The question is which of 9 crystals of four elements has an effective electron mass of 0.6 mₑ, within 0.1 mₑ. The effective electron mass was calculated for one candidate at a time, with LDA in GPAW. The table below gives the band gap of the candidates, taken from earlier calculations.

| candidate | structure | band gap (eV) |
|---|---|---|
| KScTi2O6 | Fm-3m | 1.190 |
| ZnBeTeSe | P3m1 | 1.339 |
| Mg6Te3SeS2 | Cm | 1.989 |
| BaZr2PbO6 | Cmmm | 3.060 |
| MgCd2Te2S | I-4m2 | 1.071 |
| Ca2ZrPbO6 | P4/mmm | 2.374 |
| Zn5CdSe3S3 | Cm | 1.016 |
| Zr2SnPbO6 | Pmm2 | 1.468 |
| Cs2NaBiF6 | Fm-3m | 4.848 |

As a guide, earlier results for crystals of four elements suggest that a larger band gap usually goes with a larger effective electron mass, and candidates are chosen on that basis. The first candidate is Cs2NaBiF6, with a calculated effective electron mass of 1.3 mₑ. That is too high, so the next candidate should have a smaller band gap: Ca2ZrPbO6, at 2.374 eV. It gave 0.3 mₑ. A linear estimate from the last two results points to a band gap near 3.116 eV. The closest remaining candidate is BaZr2PbO6, at 3.060 eV, which gives 0.6 mₑ. The result agrees with 0.6 mₑ, which identifies this crystal as the one sought.